Tuning the mean nearest-neighbour distance of Ge (P6_3/mmc) by shear strain between [0001] and [11-20]

This section reports on a search for the shear strain between [0001] and [11-20] at which Ge (P6_3/mmc) attains a mean nearest-neighbour distance of 2.4558 Å, with a tolerance of 0.0004 Å. All runs use PBEsol in GPAW 26.7.0. It should be noted that results can be obtained only at 0, +1.5, +3 and +4.5 %.

The initial run was made at 0 % and produced 2.4577 Å. The first run used the setting at one end of the range, and its value came out too high. That leaves only the settings on one side, so +1.5 % is tried next. It gives 2.4560 Å. This value agrees with the target of 2.4558 Å within the tolerance, and the search ends here.